### Searching among point defects in crystals that contain indium for a chosen maximum gap near the Fermi level

Among 13 point defects in crystals that contain indium, the aim is to find one with a maximum gap near the Fermi level of 1.164 eV, within 0.060 eV. The maximum gap near the Fermi level is calculated with r2SCAN in VASP, one candidate at a time.

The starting point is the distance to the site's neighbours of each candidate, taken from earlier calculations. The table lists them.

| candidate | crystal structure | defect | mean distance to neighbours (Å) |
|---|---|---|---|
| Al3Ga2InN6 | Cm | O-doped, cell of 36 atoms | 2.0531 |
| Al3Ga2InSb6 | P3m1 | Cd-doped, cell of 36 atoms | 2.7893 |
| Al3InB2N6 | P1 | 16.7% O | 1.6365 |
| In3AsP2 | Pmm2 | Se-doped, cell of 24 atoms | 2.7400 |
| ScGaInN3 | P3m1 | 8.33% O | 2.2701 |
| Y3Sc2InN6 | P2/m | Sr-doped, cell of 24 atoms | 2.5428 |
| InAlN2 | P3m1 | O-doped, cell of 36 atoms | 2.1130 |
| NaInSe2 | R-3m | Si-doped, cell of 28 atoms | 2.6258 |
| In3AgP2Te2 | P-4m2 | 25% Ge | 2.6025 |
| In4AsP3 | R3m | Al-doped, cell of 32 atoms | 2.4224 |
| ScAlInN3 | P-3m1 | O-doped, cell of 48 atoms | 2.3218 |
| Ga3InN4 | P3m1 | 8.33% Sn | 2.0918 |
| InCuO2 | R-3m | Se-doped, cell of 28 atoms | 2.1076 |

For point defects in crystals that contain indium, the maximum gap near the Fermi level has mostly decreased as the distance to the site's neighbours increased in earlier results. The choice of the next candidate follows this pattern. O-doped Al3Ga2InN6 is calculated first. The result is 2.223 eV. The value exceeds the target, so the search moves to a larger distance to the site's neighbours. The next candidate, Si-doped NaInSe2, has 2.6258 Å. It yields 1.160 eV. This crystal is therefore the one sought, and the search ends.